### A survey of crystals of four elements in pursuit of a target effective hole mass

Among 10 crystals of four elements, the search is for a crystal with an effective hole mass of 0.4 mₑ, allowing 0.1 mₑ. Each candidate's effective hole mass is computed in turn with AM05 in VASP.

Earlier calculations provide the band gap of each candidate, as listed below.

```json
[
  {"candidate": "Ga2CuPS2", "structure": "I-4m2", "band gap (eV)": 0.49},
  {"candidate": "Ge3TeSeS", "structure": "P3m1", "band gap (eV)": 0.40},
  {"candidate": "Al4CdAs4Te", "structure": "R3m", "band gap (eV)": 0.76},
  {"candidate": "Sr2H2BrCl", "structure": "P4mm", "band gap (eV)": 3.83},
  {"candidate": "LaScAl2O6", "structure": "P4/mmm", "band gap (eV)": 1.98},
  {"candidate": "LuYAl2O6", "structure": "I-42m", "band gap (eV)": 3.78},
  {"candidate": "ScAl4BN6", "structure": "P3m1", "band gap (eV)": 2.36},
  {"candidate": "YV2InO8", "structure": "I-4", "band gap (eV)": 1.96},
  {"candidate": "ZrGeSn2O8", "structure": "Pmm2", "band gap (eV)": 0.86},
  {"candidate": "SrZrAl2O6", "structure": "P4/mmm", "band gap (eV)": 1.73}
]
```

In crystals of four elements, as earlier calculations show, a larger band gap mostly coincides with a larger effective hole mass. The search takes this tendency as its guide.

1. Beginning with SrZrAl2O6, the effective hole mass is found to be 0.8 mₑ.
2. Since the value is too high, the next candidate should have a smaller band gap. ZrGeSn2O8, with 0.86 eV, gives 1.7 mₑ.
3. The outcome for ZrGeSn2O8 runs against the rule of thumb and takes the value away from the target. Other factors besides the band gap must play a part, and the search continues. Since the value is too high, the next candidate should have a smaller band gap. Ge3TeSeS, with 0.40 eV, gives 0.1 mₑ.
4. A linear estimate from the last two results gives a band gap of about 0.49 eV. Ga2CuPS2 is nearest among those left. Its band gap is 0.49 eV, and it gives 0.3 mₑ.

The result identifies this crystal as the one sought, which concludes the search.